The task was to find, by calculation with r2SCAN in VASP, the biaxial strain in the (001) plane at which ZrPt3Si2Ge2 (Pm) has a strain normal to the plane of -1.97 % within 0.20 %. I should say that runs are possible at -2, -1, +1 and +2 % and at nothing in between.

The first run, at +1 %, gave -1.27 %.

Up to now the value is too high. It is known that a crystal that is stretched in a plane usually gets thinner across it. Following that, the search moves on to +2 %, where the result is -2.47 %. Neither +1 % nor +2 % gives a result within the tolerance, although they are neighbouring settings and -1.97 % lies between their results. Of the two, +2 % comes closest, at -2.47 %. Drawing a straight line between the two results puts the target at about +1.6 %.